# Dependence of the mean nearest-neighbour distance of AlBiO3 (R3m) on biaxial strain in the (0001) plane

At what biaxial strain in the (0001) plane does AlBiO3 (R3m) have a mean nearest-neighbour distance of 1.956 Å, within 0.001 Å? Calculations with MACE-MPA-0 in MACE 0.3.16 answer this. The data cover the settings -2.4, -1.2, 0, +1.2 and +2.4 % and no others.

At +2.4 %, the starting point, the result is 1.973 Å. So far the result is too high, and stretching a crystal usually moves its atoms apart. The search therefore moves to 0 %, which gives 1.962 Å. Drawing a straight line through the two latest results puts the target near −1.3 %. At −1.2 %, the nearest setting, the result is 1.956 Å. Here the result is close enough to 1.956 Å to fall within the tolerance, which ends the search.